The task is to find the biaxial strain in the (001) plane at which the volume per atom of CrMo5N6 (C2/m) reaches 9.602 Å³, within 0.020 Å³. This is determined by calculations with SevenNet-0 in SevenNet. Permitted settings for the runs: -3, -2, -1 and 0 %.

The first run, at -1 %, gives 9.848 Å³.

Stretching a crystal usually gives it more volume, and the value so far is too high. The next run accordingly uses -2 % and yields 9.723 Å³.

A straight line through the last two runs reaches the target at about -3.0 %. The nearest available setting is -3 %, which gives 9.589 Å³.

The result is within the tolerance, so no further runs are needed. Total: three runs.